We wish to know the biaxial strain in the (11-20) plane at which the density of BP (wurtzite) comes to 3.037 g/cm³, give or take 0.006 g/cm³. Calculations with SevenNet-0, carried out in SevenNet 0.13.0, will settle the question. The settings at which a run can be made are -3.6, -2.4, -1.2 and 0 %, and none besides.

The first run, at 0 %, gives 2.953 g/cm³.

Our value is too low at this stage. Since stretching a crystal usually lowers its density, the next setting to try is -2.4 %, and it gives 3.034 g/cm³. This meets the target of 3.037 g/cm³ within the tolerance, and the search ends after two runs.